The question for Li2S (antifluorite) is at which pressure its shear modulus reaches 37.7 GPa, within 0.6 GPa. We answer it with PBE calculations in VASP. We can run the calculation at 0, 5, 10, 15 and 20 GPa, but not at settings between these values.

A first run at 0 GPa yields 32.9 GPa.

The first run already used the setting at the end of the range, and its value came out too low. Only settings on one side remain, so the next run used 10 GPa, which gave 41.2 GPa.

A straight line through the last two runs reaches the target at about 5.8 GPa. The nearest setting available is 5 GPa, and it gives 38.0 GPa.

That meets the target of 37.7 GPa within the tolerance, which ends the search after three runs.